At which strain along [111] under uniaxial stress does the phonon-limited hole mobility at 300 K across the stress of TiPtGe (half-Heusler) reach 113.97 cm²/(V s), within 3.00 cm²/(V s)? Calculations with r2SCAN in VASP 6.6.1 answer this. The mobility also draws on other calculations: HSE06 bands from VASP, and GGA electron–phonon couplings from Quantum ESPRESSO. The search is limited to the settings -1, 0, +1 and +2 %, since runs are possible there and nowhere else.

Starting at 0 %, the calculation gives 85.84 cm²/(V s).

That is too low. One run does not show which way to go, so a second run is made at +1 %. It gives 112.20 cm²/(V s). That meets the target within the tolerance, so the search finishes with two runs.